**Target volume per atom among crystals that contain yttrium**

The task is to find, among 14 crystals that contain yttrium, a crystal with a volume per atom of 20.9 Å³, within 0.4 Å³. Candidates are calculated one at a time with PBEsol in VASP. For every candidate, the mean atomic mass is known in advance, as listed here.

```
candidate,structure,mean atomic mass (u)
YAu3,Cu3Au type,170
LuYIn2O6,Imm2,59
YAlAg2,Heusler,83
YSc3AlN5,R3m,32
Y2O3,R-3c,45
Y3Al2GaN6,P3m1,40
LaYAl2Se6,R32,76
YAlN2,R3m,36
YBiO3,P3m1,69
YFeNiPt3,P-6m2,131
Y3In4N7,C2/m,59
LuY2ScO6,I-42m,49
YInPt2Sb,P4/nmm,143
Y2Mn2O7,Fd-3m,36
```

Earlier results for crystals that contain yttrium show that a higher mean atomic mass mostly comes with a larger volume per atom. This trend guides the choice of candidates.

The calculation for Y3In4N7, chosen first, gives a volume per atom of 13.3 Å³. The value lies below the target, so YInPt2Sb, whose mean atomic mass is higher at 143 u, is calculated next. It gives 22.0 Å³. Drawing a straight line through the two latest results gives a mean atomic mass of roughly 132 u. Among the candidates left, YFeNiPt3 (131 u) is closest and gives 16.2 Å³. Outcome of the screening: no match. Expected range of mean atomic mass, from the results and the search rule: 131 u to 143 u. Untried candidates in that range: none. Closest computed value: 22.0 Å³, for YInPt2Sb.